Finding the pressure that gives CsSnI3 (cubic perovskite) a target volume per atom

The task is to find the pressure at which CsSnI3 (cubic perovskite) has a volume per atom of 32.6 Å³, to within 1.0 Å³. The volume per atom is calculated with PBEsol in the unnamed code. Calculations can only be carried out at the following settings: -1, 0, 3, 7, 15, 30, 50, 75 and 100 GPa.

The first run, at 0 GPa, gives 46.1 Å³. The value so far is too high. Since pressure lowers the volume per atom, the next setting to try is 30 GPa, which gives 27.9 Å³. The linear estimate from the last two runs is about 22.3 GPa. The closest setting we can use is 15 GPa, and there the result is 32.2 Å³. This meets the target of 32.6 Å³ within the tolerance, and the search ends.